Finding the strain along [001] under uniaxial stress for a target band gap in GaBiO3 (C2/m)

For GaBiO3 (C2/m), the band gap depends on the strain along [001] under uniaxial stress. This search finds the strain along [001] under uniaxial stress that gives a band gap of 1.73 eV, within 0.01 eV. The calculations are done with PBE in Quantum ESPRESSO 7.5. Calculations are restricted to the settings -0.8, 0, +0.8 and +1.6 %.

The search starts at 0 %. The result is 1.69 eV. This value is too low. A single run does not show which direction raises it. A second run is therefore made at -0.8 %. It gives 1.65 eV. The last two results define a straight line. This line meets the target at about +0.80 %. The next run uses the nearest setting, +0.8 %, and gives 1.73 eV. This meets the tolerance. The workflow ends the search.